Finding the share of Si replaced by Ge that gives SiC (zinc blende) a target volume per atom

Using r2SCAN in VASP 6.6.1, we looked for the share of Si replaced by Ge at which the volume per atom of SiC (zinc blende) equals 10.367 Å³ to within 0.080 Å³. The settings open to us are 0, 25, 50, 75 and 100 %, and no runs are possible in between.

Starting from 25 %, the result is 10.706 Å³.

Since the value is too high and one point alone gives no direction, we try 0 % next, which yields 10.326 Å³.

That is close enough to the target of 10.367 Å³, and no further runs are needed.

An interpolation between the runs places the exact value of 10.367 Å³ at about 2.7 %.